This page records a search for the pressure that brings the band gap of NaNO3 (R-3c) to 3.074 eV (tolerance 0.007 eV), using PBEsol in VASP. I have 0, 2, 4, 6 and 8 GPa to choose from when setting up runs, and nothing in between.

I began with 0 GPa and got 3.002 eV.
The next run uses 4 GPa and gives 3.076 eV. I chose it because the first run, made at the extreme setting, gave a result that was too low, so only settings on one side were left.
The target of 3.074 eV is met within the tolerance, and the search stops.